We look for a crystal with a minimum direct gap of 1.288 eV, allowing 0.080 eV, among 12 crystals of three elements. One candidate at a time is calculated with PBE0 in VASP. The crystal structures were relaxed beforehand with rev-vdW-DF2, a different method from the one used for the values here.

Before the search begins, the mean atomic mass is already available for every candidate, as shown below.

| candidate | structure | mean atomic mass (u) |
|---|---|---|
| Sc2Ge2S5 | P-3m1 | 44 |
| GeBi4Te7 | P-3m1 | 150 |
| MgSnO2 | P4/nmm | 44 |
| GeSn3S4 | Cm | 70 |
| Sc2Ge2Se5 | P-3m1 | 70 |
| Sc4CdTe7 | P-3m1 | 99 |
| Sc4GeTe7 | P-3m1 | 95 |
| ZnGeO2 | P4mm | 43 |
| Sc2Ge2O5 | P-3m1 | 35 |
| GeSn3O4 | Cm | 62 |
| Ge2SeS | Amm2 | 64 |
| AlBN2 | P-6m2 | 16 |

To choose among the candidates, we use what earlier results for crystals of three elements show: a higher mean atomic mass mostly comes with a smaller minimum direct gap.

We begin with GeSn3S4. Its minimum direct gap comes out as 1.767 eV. That is too high, so the next candidate has a higher mean atomic mass: Sc4GeTe7, with 95 u. It gives 2.461 eV. The result for Sc4GeTe7 moved away from the target, against the rule of thumb, so the mean atomic mass is not all that counts. The search continues. Since the result lies above the target, we turn to a crystal with a higher mean atomic mass. This is GeBi4Te7, at 150 u, and it gives 1.295 eV. That is within the tolerance of the target, and this crystal is the one we wanted.